Which of 11 crystals of two elements has a lattice thermal conductivity at 300 K of 63 W/(m K), within 9 W/(m K)? Candidates were calculated one after another with PET-OMat-S+D3(BJ) in UPET.

Already known for all candidates, the mean atomic mass is shown below.

```
candidate    structure  mean atomic mass (u)
MoS2          P6_3/mmc                 53.36
AlAs       zinc blende                 50.95
NaF          rock salt                 20.99
BP            wurtzite                 20.89
GaAs          wurtzite                 72.32
B6O               R-3m                 11.55
RuSe2             Pnnm                 86.34
CdS                R3m                 72.23
GaP        zinc blende                 50.35
CdSe       zinc blende                 95.69
MgSe          wurtzite                 51.64
```

For crystals of two elements, earlier results indicate that the lattice thermal conductivity at 300 K is mostly lower where the mean atomic mass is higher. This served as a guide in the search.

With B6O as the first candidate, the lattice thermal conductivity at 300 K is 230 W/(m K).

With the value above the target, we turned to GaP, whose mean atomic mass is higher at 50.35 u, giving 111 W/(m K).

Following the linear estimate of about 66.00 u for the mean atomic mass, the next candidate was CdS (72.23 u), which yields 10 W/(m K).

Assuming a linear relation between the last two points, the target corresponds to a mean atomic mass of roughly 60.75 u. Among the candidates left, MoS2 is closest at 53.36 u, and it yields 61 W/(m K).

With this result within the tolerance, the crystal meets the target of 63 W/(m K), and no further candidates were examined.